Screening crystals of space group P-6m2 by elastic constant C44

Which of 14 crystals of space group P-6m2 has an elastic constant C44 of 27 GPa, within 4 GPa? The elastic constant C44 is calculated for one candidate at a time, with MACE-MPA-0 in MACE.

The volume per atom of every candidate is known from earlier calculations. Here they are.

| candidate | volume per atom (Å³) |
|---|---|
| Na2CdSnO4 | 15.4 |
| Cu3Ag3Sn2 | 17.1 |
| La4P2S3 | 28.9 |
| TiCo2Pt2Ge | 14.2 |
| Ta2NbN3 | 10.9 |
| TiNbAlC | 14.4 |
| Zr2TaNbN4 | 11.4 |
| Mn3Fe3Sn2 | 14.4 |
| Ba3Te2Se | 42.0 |
| Lu2ScAlO6 | 12.3 |
| VCo2Pt2Ge | 13.8 |
| Ca3ZnO4 | 15.6 |
| MnFe2Pt | 12.7 |
| Pt4GePb | 17.3 |

We can use a trend here. Earlier results for crystals of space group P-6m2 show that the elastic constant C44 is mostly lower where the volume per atom is larger. This points to the next candidate. The search begins with Zr2TaNbN4. It gives 136 GPa. The value is above the target. Next is La4P2S3, with a larger volume per atom of 28.9 Å³. It gives 16 GPa. The value is below the target. Next is Pt4GePb, with a smaller volume per atom of 17.3 Å³. It gives 1 GPa. This goes against the rule of thumb. Pt4GePb moved the result away from the target. Other factors matter besides volume per atom. The search continues. To raise the result, a candidate with a smaller volume per atom is needed, and Lu2ScAlO6 (12.3 Å³) is calculated next, giving 105 GPa. By a straight line through the last two points, the target needs a volume per atom near 16.1 Å³. Ca3ZnO4 is closest, at 15.6 Å³, and gives 58 GPa. Linear estimate: volume per atom near 17.8 Å³. Of the remaining crystals, Cu3Ag3Sn2 is closest (17.1 Å³). The calculation gives 27 GPa. It meets the tolerance. This crystal is the answer, found after six runs.